Among 13 crystals of space group R3m I want to find one with a band gap of 0.58 eV, within 0.10 eV. The band gap is computed with LDA in CP2K for one candidate after another. Before these calculations, the structures had been relaxed with another method, namely r2SCAN. The table below lists the mean atomic mass of each candidate, which is already known.

| candidate | mean atomic mass (u) |
|---|---|
| Al3B4N7 | 16 |
| InB4N5 | 23 |
| GaInSb2 | 107 |
| Si3Ge4C | 48 |
| Si7Ge3 | 41 |
| In5As3N2 | 83 |
| Al2B3N5 | 16 |
| MgHgTe2 | 120 |
| In5B2N7 | 50 |
| AlGa2In2P5 | 55 |
| Zn2Cd2HgS5 | 72 |
| Al3Cu3Ag | 54 |
| GaB4N5 | 18 |

Earlier results tell me that, for crystals of space group R3m, the band gap mostly goes down when the mean atomic mass goes up. This guides which candidate I try next. The first candidate is Al3Cu3Ag. It gives 0.00 eV. The result is too low. The next candidate should have a lower mean atomic mass, so I take Si7Ge3, with 41 u, and obtain 0.53 eV. That meets the target 0.58 eV within the tolerance, so the search ends with this crystal.